Here we search 11 films with (100) faces for an electron affinity of 4.3 eV, allowing 0.1 eV either way. Every calculation is a PBEsol run in Quantum ESPRESSO, made for one candidate before moving on. For each candidate the band gap has been calculated before, and the values are listed in the table.

| candidate | crystal structure | film | band gap (eV) |
|---|---|---|---|
| Ga2AsP(100) | Pmn2_1 | 7.9 Å | 1.0 |
| AlGaInAs3(100) | – | 8 Å, As at the surface | 0.9 |
| Al2GaN3(100) | Cmc2_1 | 14.1 Å | 2.8 |
| In3As2P(100) | Imm2 | 4.3 Å | 1.6 |
| Zr4As4C(100) | I4/mmm | 4.6 Å | 0.6 |
| Cd3Hg2Te5(100) | I-4m2 | 6.9 Å | 1.0 |
| ZrTiSi2Ge2(100) | C2 | 4.4 Å | 0.0 |
| AlGaO3(100) | C2/m | 5.8 Å | 3.1 |
| Sc3Ga2N5(100) | C2/m | 9.0 Å | 0.9 |
| ZrHfO4(100) | I-4m2 | 6.0 Å | 3.7 |
| Sc2GeTe3Se(100) | Imm2 | 11.4 Å | 0.4 |

For films with (100) faces, earlier results indicate that the electron affinity is mostly smaller where the band gap is larger. We let this steer the search. We begin with In3As2P(100), and its electron affinity is found to be 3.6 eV. Since the value is too low, we choose ZrTiSi2Ge2(100), with a smaller band gap of 0.0 eV, and obtain 4.3 eV. This is the crystal that meets the target of 4.3 eV, and we stop after two runs.